At which share of Ni replaced by Co does the mean nearest-neighbour distance of Ni (fcc) reach 2.4981 Å, within 0.0004 Å? This is answered by calculations with MEAM in LAMMPS 22 Jul 2025. Calculations are available only at the following settings: 0, 12.5, 50 and 87.5 %.

Starting at 50 %, the calculation gives 2.4971 Å. With the value below the target and no trend yet known, the next run is at 0 %. It yields 2.4900 Å. The result moved in the wrong direction. A run at 87.5 %, on the other side, gives 2.4982 Å. This is within the tolerance, so the search ends.